At what biaxial strain in the (110) plane does the strain normal to the plane of ZnAl2Se4 (I-42m) reach 0.4 %, within 0.1 %? This is determined by calculations with PBEsol+U in VASP. Calculations are possible at -2, -1, +1 and +2 % and at no other settings.

The initial run at +1 % gives a value of −0.4 %. It is known that a crystal that is stretched in a plane usually gets thinner across it. With the current value too low, this points to −2 % as the next setting, which gives 0.9 %.

The last two runs, joined by a straight line, point to about −0.8 %. At −1 %, the nearest setting available, the result is 0.4 %. This value meets the tolerance, and no further runs are needed.